**On the strain along [0001] under uniaxial stress required for a given density of Hf3Si3N8 (R3)**

The aim was a density of 7.561 g/cm³ for Hf3Si3N8 (R3), to within 0.004 g/cm³, by adjusting the strain along [0001] under uniaxial stress. The calculations used PET-MAD-S 1.6+D3(BJ) in UPET 0.3.1. Runs are possible at 0, +0.75, +1.5 and +2.25 % and at no other settings.

At +1.5 %, the calculation gives 7.535 g/cm³. Because stretching a crystal usually lowers its density, and the current value is too low, the appropriate next step is 0 %. The run there gives 7.592 g/cm³.

Drawing a straight line through the two most recent points puts the target near +0.82 %, so the next run is at +0.75 %, the closest setting available, and it yields 7.563 g/cm³. The result is within the tolerance, which ends the search after three runs.